Selection of a crystal by effective electron mass from crystals of three elements

Among 8 crystals of three elements, the search looks for an effective electron mass of 0.6 mₑ, allowing 0.1 mₑ. Each candidate is calculated separately with PBEsol in GPAW 26.7.0.

Each candidate has a minimum direct gap from earlier calculations. These are listed below.

| candidate | minimum direct gap (eV) |
|---|---|
| SnPbS4 (I-4) | 0.8 |
| Li2AuCl3 (Cmcm) | 1.9 |
| Al3InAs4 (P-43m) | 1.3 |
| K4ZnP2 (C222_1) | 1.2 |
| NaBiO3 (R-3) | 1.4 |
| Mg4TeSe3 (P3m1) | 1.6 |
| NaGaS2 (I-42d) | 2.5 |
| Hf2N2O (Cm) | 2.0 |

The choice of the next candidate follows a trend from earlier results for crystals of three elements: where the minimum direct gap is larger, the effective electron mass is mostly larger as well.

The calculation for Mg4TeSe3 comes first and yields 0.2 mₑ. Too low. A crystal with a larger minimum direct gap is chosen, Hf2N2O (2.0 eV), and gives 1.2 mₑ. The last two results define a straight line that reaches the target at a minimum direct gap of about 1.8 eV. The next candidate, Li2AuCl3 (1.9 eV), gives 0.6 mₑ. With this result inside the tolerance, the crystal is identified and the search is complete after three runs.